Pressure as a control on the minimum optical phonon frequency of CsO (Immm)

Using PET-MAD-S 1.6 in UPET, the pressure is varied until the minimum optical phonon frequency of CsO (Immm) lies within 1 cm⁻¹ of 74 cm⁻¹. Runs are possible at 0, 1, 2 and 4 GPa only, so the answer has to be one of these settings.

At 0 GPa, the first run yields 70 cm⁻¹. A value below the target came from the very first run, which used an extreme setting. Only the settings on the opposite side are left, and 1 GPa is tried next, giving 74 cm⁻¹. Here the target of 74 cm⁻¹ is met within the tolerance, after two runs in total.